The in-plane stress of ZrHf2SeS5 (P3m1) as a function of biaxial strain in the (0001) plane

The task is to find the biaxial strain in the (0001) plane at which ZrHf2SeS5 (P3m1) has an in-plane stress of -2.531 GPa, to within 0.300 GPa. The calculations use r2SCAN+D3(BJ) in VASP 6.6.1. Only the settings -1.5, -0.75, +0.75 and +1.5 % are available for runs.

A first run at +0.75 % returns 1.251 GPa. So far the result is too high. We know that more stretching needs more tensile stress. This points to -0.75 % as the next setting, which gives -1.329 GPa.

A straight line through the last two points hits the target at about -1.45 %. At -1.5 %, the closest available, we obtain -2.729 GPa. The deviation from the target of -2.531 GPa is within the tolerance, so no further runs are needed.